### Searching crystals of space group Pmn2_1 for a target mean nearest-neighbour distance

The aim is to find, among 11 crystals of space group Pmn2_1, one whose mean nearest-neighbour distance is 2.201 Å to within 0.040 Å. Each candidate is calculated in turn with SevenNet-l3i5, using SevenNet.

The mean atomic mass of each candidate is known beforehand and is shown below.

| candidate | mean atomic mass (u) |
|---|---|
| ZrNiSi2 | 51.5 |
| NiPtGe2 | 99.8 |
| AlBN2 | 16.5 |
| MnCu2GeS4 | 47.9 |
| FeBiI | 130.6 |
| FeBiBr | 114.9 |
| InHO2 | 37.0 |
| HfTiN | 80.1 |
| InNi2Bi | 110.3 |
| Ga2SbP | 73.0 |
| FeBiCl | 100.1 |

In earlier results for crystals of space group Pmn2_1, the ones whose mean atomic mass is higher mostly have a mean nearest-neighbour distance that is larger, so the mean atomic mass is a useful guide here.

Our first calculation is for InHO2 and gives 1.446 Å. That is too low, so a crystal with a higher mean atomic mass is next: InNi2Bi, whose mean atomic mass is 110.3 u. It gives 2.643 Å. Following a straight line through the two latest results, we aim for a mean atomic mass of about 83.2 u. That points to HfTiN (80.1 u), which gives 2.147 Å. Too low a value calls for a higher mean atomic mass. The candidate NiPtGe2, with 99.8 u, is calculated next and gives 2.441 Å. The search stops here without a match. Going by the results so far and the rule that guided the search, the crystal we are after should have a mean atomic mass between 80.1 u and 99.8 u, but none of the candidates not yet tried falls in that range. The closest result came from HfTiN, at 2.147 Å. This took four runs in total.